Which of 12 films that contain selenium has an ionisation energy of 5.141 eV, within 0.070 eV? We calculate the ionisation energy for one candidate at a time, using HSE03 in VASP 6.6.1. The atomic positions and cell shapes had already been relaxed with PBEsol. The present calculations start from those structures. Earlier calculations give the band gap of each candidate. The table below lists these values.

```
candidate	crystal structure	film	band gap (eV)
Pb5TeSe2S2(11-20)	R-3m	4.3 Å	1.9
Zn3BeSeS3(11-20)	P3m1	7.5 Å	3.6
Te2Se(100)	C2	10.8 Å	0.9
LaCuSeO(100)	P4/nmm	6.0 Å	1.7
AlCuSe2(110)	I-42d	3.9 Å	3.3
Zn5TeSe2S2(100)	Imm2	4.0 Å	2.6
SnSe(110)	rock salt	8.4 Å	1.0
Ge2SnSe2S(11-20)	P3m1	5.9 Å	0.6
Pb4SeS3(11-20)	R-3m	4.2 Å	2.1
Sn2SeS(110)	–	8 Å, S at the surface	1.0
GaCu2BSe4(100)	I-4	10.8 Å	0.7
Zn3CdHgSe5(100)	Imm2	4.1 Å	2.4
```

We can make use of earlier results for films that contain selenium. In those, the band gap and the ionisation energy mostly rise together, so a larger band gap points to a higher ionisation energy.

We start the search with Zn3CdHgSe5(100) and obtain 5.862 eV. The value is above the target. We therefore choose LaCuSeO(100), which has a smaller band gap of 1.7 eV, and obtain 3.816 eV. The last two results define a straight line. It reaches the target at a band gap of roughly 2.2 eV, so we take Pb4SeS3(11-20), with 2.1 eV. The result is 5.145 eV. This is within the tolerance of the target, so this crystal is the one we were looking for.